### Target lattice parameter a of Hf3Si3N8 (C2): scan over pressure

This search looked for the pressure at which Hf3Si3N8 (C2) had a lattice parameter a of 9.134 Å, within 0.020 Å. All runs used r2SCAN in VASP 6.6.1. Runs could be carried out only at 0, 5, 10 and 20 GPa.

The search began with a run at 0 GPa and a result of 9.278 Å.
The result was too high, and it is known that pressure usually shortens the lattice parameters. The search therefore moved to 5 GPa, which gave 9.176 Å.
The last step went the right way but not far enough, so the next run was made further on, at 10 GPa. It gave 9.088 Å.
No setting met the requirement. The neighbouring settings 5 GPa and 10 GPa gave results on either side of 9.134 Å, and both were outside the tolerance. 5 GPa came closest, at 9.176 Å, and linear interpolation placed the target at roughly 7.4 GPa.